This search covers 10 crystals of space group Pmmm. The goal is a Fermi velocity of 3.912 ×10⁵ m/s within 0.080 ×10⁵ m/s, and candidates are calculated one after another using PBEsol in VASP 6.6.1.

The table below lists the volume per atom of each candidate, taken from earlier calculations.

```
candidate	volume per atom (Å³)
CoCuAgSn	14.492
AlCoRh	15.508
TiTaGe2	15.861
TiPtSi2	13.929
AlCoNiIr	11.988
InCuAu2	16.584
Co2CuPt	11.959
CoNiCuPt	11.942
Co2NiPd	11.568
InCuAgRu	15.277
```

Among crystals of space group Pmmm, a larger volume per atom has mostly gone with a higher Fermi velocity in earlier results, and this guides which candidate to try next.

We start with CoCuAgSn. It gives 3.691 ×10⁵ m/s.

The result falls short, so we pick InCuAgRu, with a larger volume per atom of 15.277 Å³. Its result is 3.343 ×10⁵ m/s.

The rule of thumb failed for InCuAgRu, whose result moved away from the target. Volume per atom is only part of the picture, and the search goes on. Since the value is too low, the next choice is TiTaGe2, whose volume per atom of 15.861 Å³ is larger. It yields 3.948 ×10⁵ m/s.

That meets the requirement, and this crystal is the one the search was after. The search took three runs.